### Finding the share of Si replaced by Ge that gives Si3SnO8 (C2/m) a chosen density

The question is at which share of Si replaced by Ge the density of Si3SnO8 (C2/m) reaches 6.0 g/cm³. A tolerance of 0.1 g/cm³ is allowed. Calculations with rigid-ion Morse in LAMMPS 22 Jul 2025 answer it. The search is limited to the settings 0, 33.3, 66.7 and 100 %.

First run: at 100 %, the value is 6.4 g/cm³. An extreme setting was tried first. The value there is too high. Only one direction is left open. Setting 33.3 % is run next. It yields 5.5 g/cm³. A straight line through the last two runs reaches the target at about 70 %. The nearest available setting is 66.7 %. It gives 6.0 g/cm³. This matches the target of 6.0 g/cm³ within the tolerance. The search ends after three runs.